At which biaxial strain in the (001) plane does the strain normal to the plane of CeCo2Si2 (I4/mmm) reach −2.01 %, within 0.20 %? Calculations with PBE in GPAW 26.7.0 answer this. The available settings are limited to -2, -1, +1 and +2 %.

The first run is at −1 % and gives 1.03 %. So far the value is too high. It is known that a crystal that is stretched in a plane usually gets thinner across it. This points to +2 % as the next setting. The result is −1.92 %. This matches the target of −2.01 % within the tolerance. The search stops here.